PBE calculations in Quantum ESPRESSO, one candidate at a time, seek a band gap of 2.876 eV (within 0.090 eV) among 13 crystals that contain germanium.

Earlier calculations provide the formation energy of every candidate, listed below.

| candidate | structure | formation energy (eV/atom) |
|---|---|---|
| ZrGe3O8 | Pm | −1.9585 |
| WGeC2 | P3m1 | 0.5752 |
| Si3GeC2 | P3m1 | 0.2053 |
| GeSnSe4 | I-4 | −0.2832 |
| CoNi2Ge6 | P-3m1 | −0.1665 |
| SiGe5N8 | F-43m | −0.0501 |
| Si3GeSn4 | Pm | 0.1500 |
| Si3Ge2SnN8 | Pm | −0.4195 |
| PtGe | Pnma | −0.4629 |
| Ge2SiN4 | Cc | −0.3019 |
| ZrSi3Ge2N8 | C2/m | −0.4762 |
| NiPdSiGe | Pmc2_1 | −0.4106 |
| TiGe2SnO6 | Pmm2 | −1.6391 |

For crystals that contain germanium, earlier results link a higher formation energy mostly to a smaller band gap. The search uses this to choose candidates.

For GeSnSe4, the first candidate, the band gap is 1.400 eV. Too low, hence a lower formation energy. TiGe2SnO6, at −1.6391 eV/atom, gives 1.749 eV. The result is too low, so ZrGe3O8 follows, with a lower formation energy of −1.9585 eV/atom. It yields 2.885 eV. This crystal meets the target 2.876 eV within the tolerance and ends the search after three runs.